The aim is to identify, among 14 crystals that contain vanadium, a crystal whose mean nearest-neighbour distance is 2.75 Å within 0.03 Å. Calculations with SevenNet-l3i5 in SevenNet are performed on one candidate at a time. For all candidates, the mean atomic mass is available beforehand and appears in the table that follows.

| candidate | mean atomic mass (u) |
|---|---|
| V3CrO8 (Immm) | 27.7 |
| VNiP (half-Heusler) | 46.9 |
| Sr4V3O10 (I4/mmm) | 39.0 |
| V6AlP (Pm-3) | 45.5 |
| V6NiSi (Pm-3) | 49.1 |
| ZrVPb2S6 (P-3m1) | 74.9 |
| ZrVC2 (P4/mmm) | 41.5 |
| MgV2O4 (Cmcm) | 27.2 |
| Zr2VN3 (Immm) | 45.9 |
| Zr3HfV2Re6 (P3m1) | 139.3 |
| Hf3V3Al6C10 (P-3m1) | 44.1 |
| Zr2VRe3 (P6_3/mmc) | 132.0 |
| VMnN2 (R-3m) | 33.5 |
| Zr4TaV3C4N4 (P3m1) | 50.2 |

Earlier results for crystals that contain vanadium show that those with a higher mean atomic mass mostly have a larger mean nearest-neighbour distance, and this tendency guides the choice of candidates. The initial candidate, V6AlP, gives a value of 2.39 Å. As the result is too low, ZrVPb2S6 is chosen next, its mean atomic mass of 74.9 u being higher. It produces 2.52 Å. A linear estimate from the last two results puts the target near a mean atomic mass of 126.9 u. Of the candidates still available, Zr2VRe3, at 132.0 u, is closest, and its calculation yields 2.74 Å. The result matches the target of 2.75 Å, so this crystal is the one sought, found after three runs.